To find the crystal among 9 crystals of space group I-4 whose mean nearest-neighbour distance is 2.48 Å, within 0.02 Å, the candidates were calculated one by one with UPET at the PET-MAD-S 1.6 level. Each candidate is listed below together with its mean atomic mass, which was known in advance.

| candidate | mean atomic mass (u) |
|---|---|
| Pd3As | 99 |
| Ba2WMoO8 | 57 |
| Be2SiSnSb4 | 81 |
| Cu2GePbS4 | 67 |
| Sr2WMoO8 | 49 |
| MgCd4S5 | 63 |
| HfSi5N8 | 31 |
| Si4Ge5Sn | 59 |
| Ca2WMoO8 | 41 |

Earlier results for crystals of space group I-4 show that those with a higher mean atomic mass mostly also have a larger mean nearest-neighbour distance, and this trend was used to guide the choice of candidates.

The first candidate is Ba2WMoO8, whose mean nearest-neighbour distance comes out as 1.94 Å. The value is below the target, so the search moves to a candidate with a higher mean atomic mass. This is Pd3As, whose mean atomic mass is 99 u, and it gives 2.49 Å. This value is sufficiently close to the target, so this crystal is the one the search was aiming for.